Using PBE in VASP 6.6.1, we look for the pressure at which the lattice parameter a of HfW2N3 (P2/m) equals 5.2503 Å to within 0.0020 Å. Only the settings 0, 2.5, 5 and 10 GPa can be computed, and the search is restricted to these values.

At 0 GPa, the first calculation gives 5.2791 Å. The result so far is too high, and pressure usually shortens the lattice parameters. On that basis the search continues with 2.5 GPa, which returns 5.2668 Å. The last two points, joined by a straight line, suggest about 5.9 GPa. We take the nearest available setting, 5 GPa, which gives 5.2505 Å. This is within the tolerance, so the search ends here.